### Finding the biaxial strain in the (001) plane that gives Ta3NbN4O4 (Cm) a chosen volume per atom

At which biaxial strain in the (001) plane does the volume per atom of Ta3NbN4O4 (Cm) reach 13.632 Å³, within 0.030 Å³? Calculations with vdW-DF-C09 in SIESTA answer this. The choice is limited to 0, +1, +2 and +3 %, since runs are possible only there.

The first result, at 0 %, is 13.458 Å³.

So far the result is too low, and stretching a crystal usually gives it more volume. The search therefore continues with +1 %, giving 13.647 Å³.

This meets the target of 13.632 Å³ within the tolerance after two runs.